# Looking through crystals that contain boron for a given formation energy

Using r2SCAN+D3(BJ) in VASP, we calculate the formation energy of 14 crystals that contain boron one at a time until one comes to -1.116 eV/atom, within 0.060 eV/atom.

Earlier calculations provide the mean nearest-neighbour distance of every candidate. We collect them in the following table.

| candidate | structure | mean nearest-neighbour distance (Å) |
|---|---|---|
| GaBPN | P-6m2 | 1.84 |
| B6PN5 | P-6m2 | 1.53 |
| ScB5N6 | P-62m | 1.50 |
| BSbP2 | P3m1 | 2.15 |
| Al4B4SbN7 | Pmm2 | 1.62 |
| GaB3PN3 | Pmm2 | 1.55 |
| InB5N6 | P3m1 | 1.62 |
| GaB2N3 | R32 | 1.53 |
| AlB2PN2 | P3m1 | 1.72 |
| Al3B5Sb8 | P3m1 | 2.26 |
| ScB7N8 | Cm | 1.47 |
| BSb | zinc blende | 2.27 |
| AlGa2BAs4 | Pmm2 | 2.19 |
| Al2B2PN3 | Fmm2 | 1.74 |

For crystals that contain boron, earlier results suggest that the formation energy is mostly higher where the mean nearest-neighbour distance is larger. We let this guide the search.

Starting with GaB2N3, we get -0.613 eV/atom. The value is too high. ScB7N8 has a smaller mean nearest-neighbour distance, namely 1.47 Å, so it comes next, giving -1.241 eV/atom. A linear estimate from the last two results places the target near a mean nearest-neighbour distance of 1.48 Å. The closest remaining candidate is ScB5N6, at 1.50 Å, which gives -1.128 eV/atom. This is the crystal we were looking for, and the search ends here.